**Biaxial strain in the (0001) plane as a route to a target volume per atom in Mo2Te2SeS (P3m1)**

At which biaxial strain in the (0001) plane does the volume per atom of Mo2Te2SeS (P3m1) reach 21.041 Å³, within 0.040 Å³? Calculations with SevenNet-0+D3(BJ) in SevenNet answer this. A run can be set up at -1.5, -0.75, 0, +0.75 and +1.5 %, but not at any other setting.

The search starts at +0.75 %. The result is 21.692 Å³. The current result is too high, and stretching a crystal usually gives it more volume. The search therefore continues with -0.75 %, which gives 21.270 Å³.

A linear estimate from the last two runs points to about -1.56 %. The closest setting on offer is -1.5 %. It gives 21.061 Å³. This is within the tolerance, and the search ends after three runs.